This entry looks for a formation energy of -0.58 eV/atom, to within 0.04 eV/atom, among 13 crystals that contain titanium, calculating one candidate at a time with PBE+D3(BJ) in VASP.

Candidates and their known mean atomic mass:

| candidate | mean atomic mass (u) |
|---|---|
| TiPtTe2Se2 (Pm) | 109.35 |
| TiMoS4 (Cm) | 45.34 |
| TiSnF8 (Cmmm) | 31.86 |
| ZrTi2Se2S4 (P3m1) | 52.57 |
| TiSiN2F2 (Cmmm) | 23.66 |
| TiMoSe2S2 (Pm) | 60.98 |
| ZrHfTiSe6 (P3m1) | 87.93 |
| TiSi4Sn3S16 (I-4m2) | 42.89 |
| TiVI6 (P-31m) | 107.53 |
| HfTiSe4 (P-6m2) | 90.37 |
| Ti2As3P2Br3 (Cm) | 62.22 |
| TiMo3Te8 (Pm) | 113.04 |
| TiSn3S8 (P-3m1) | 55.04 |

Previous data on crystals that contain titanium link a higher mean atomic mass to a higher formation energy in most cases, and that steers which candidate comes next.

ZrTi2Se2S4 is calculated first and gives -1.36 eV/atom. With the value too low, ZrHfTiSe6 comes next for its higher mean atomic mass of 87.93 u, and it gives -1.25 eV/atom. The result lies below the target, so the search moves to a higher mean atomic mass. TiMo3Te8, at 113.04 u, gives -0.33 eV/atom. The two most recent results, joined by a straight line, point to a mean atomic mass of roughly 106.22 u. TiVI6, with 107.53 u, is the nearest remaining candidate, and its calculation gave -0.96 eV/atom. The linear estimate from the last two results is a mean atomic mass of about 110.85 u. Of the crystals left, TiPtTe2Se2, at 109.35 u, is nearest, and it gives -0.59 eV/atom. This is the crystal we were looking for, so the search stops here.